## Search over strain along [1-100] under uniaxial stress for a target uniaxial stress of KScO2 (R-3m)

For KScO2 (R-3m), the strain along [1-100] under uniaxial stress is sought at which the uniaxial stress equals 4.7 GPa to within 0.6 GPa. The runs were made in SIESTA with LDA. Calculations can be carried out only at the following settings: -3, -1.5, +1.5 and +3 %.

A first run was made at +3 %, giving 6.3 GPa.

With the value so far being too high, the search is moved towards -1.5 %, because more stretching needs more tensile stress. This run gives -3.3 GPa.

As the target is enclosed by the runs at -1.5 % and +3 %, the setting +1.5 % between them was chosen. It gave 3.3 GPa.

The search is concluded without a suitable setting being found. The target, 4.7 GPa, falls between the results for +1.5 % and +3 %, but both lie outside the tolerance. The best result is 3.3 GPa, obtained with +1.5 %, and the target would be reached at about +2.2 % by linear interpolation.

The table below lists every run described above, in chronological order.

```
strain (%)  uniaxial stress (GPa)
3                             6.3
-1.5                         -3.3
1.5                           3.3
```